Calculations with PBE in VASP are made for one candidate at a time to find which of 10 crystals of space group C2/m has a formation energy of -0.459 eV/atom to within 0.090 eV/atom.

The known mean atomic mass of each candidate is listed below.

```
candidate   mean atomic mass (u)
TaMnO4                      50.0
YScIn2N4                    52.4
FePdSb6                    111.6
Al4Ir3                      97.8
Y2ScInN4                    49.2
HfTa2Nb4N7                  72.1
TiGa6W                      81.3
HfTiN2                      63.6
YScN2                       40.5
HfZnO3                      58.4
```

For crystals of space group C2/m, earlier results link a higher mean atomic mass to a mostly higher formation energy. The next candidate is chosen on that basis.

The first candidate is YScIn2N4. Its formation energy comes out as -0.734 eV/atom.

The result is too low. HfTiN2, with a higher mean atomic mass (63.6 u), follows and gives -1.733 eV/atom.

Contrary to the guiding rule, HfTiN2 is further from the target. Other factors besides mean atomic mass are involved, and the search goes on. Since the result is below target, Al4Ir3 is chosen for its higher mean atomic mass of 97.8 u. It gives -0.497 eV/atom.

This is the crystal that was looked for, and the search ends.